## Search among crystals of two elements for a wanted Debye temperature

This search went through 10 crystals of two elements to find one with a Debye temperature of 367.79 K, within 10.00 K, with the Debye temperature obtained for each candidate in turn from revPBE calculations in the unnamed plane-wave code. Before the search began, we collected the mean nearest-neighbour distance of each candidate from earlier calculations, as shown in the table.

| candidate | mean nearest-neighbour distance (Å) |
|---|---|
| ScIr3 (Cu3Au type) | 2.80 |
| ZrN (rock salt) | 2.31 |
| InN (rock salt) | 2.37 |
| CrN (rock salt) | 2.09 |
| ZrIr3 (Cu3Au type) | 2.82 |
| TiN (rock salt) | 2.13 |
| FeIr3 (Cu3Au type) | 2.72 |
| HfIr3 (Cu3Au type) | 2.82 |
| TaIr3 (Cu3Au type) | 2.78 |
| TaN (rock salt) | 2.22 |

Among crystals of two elements, earlier results indicated that the Debye temperature was mostly lower where the mean nearest-neighbour distance was larger. The search was guided by this.

1. First, InN was calculated, giving a Debye temperature of 467.77 K.
2. With the result too high, we chose FeIr3, whose mean nearest-neighbour distance of 2.72 Å was larger. Its calculation gave 396.69 K.
3. The result was above the target, and we moved to a larger mean nearest-neighbour distance with TaIr3 (2.78 Å), which gave 419.85 K.
4. TaIr3 did not follow the rule of thumb, and its result ended further from the target. The mean nearest-neighbour distance therefore did not fully decide the outcome, and we carried on. Because the last result was too high, HfIr3, with a larger mean nearest-neighbour distance of 2.82 Å, was calculated next and gave 363.63 K.

With this result close enough to 367.79 K, the search among the crystals was complete.